### NbW2Si6 (C2/m): steering its surface energy with the thickness of a film with (100) faces

At which thickness of a film with (100) faces does the surface energy of NbW2Si6 (C2/m) reach 2.080 J/m², to within 0.003 J/m²? Calculations with PET-MAD-S 1.6 in UPET 0.3.1 answer the question. The available runs cover 4, 8, 12 and 16 Å and nothing in between.

We start at 12 Å and obtain 2.088 J/m². The value is above the target. One point gives no direction, so we try 4 Å next and get 1.828 J/m². The target lies between the results at 4 Å and 12 Å, so the next run goes to 8 Å, between the two. It gives 2.080 J/m². The value meets the target of 2.080 J/m² within the tolerance. The search is complete after three runs.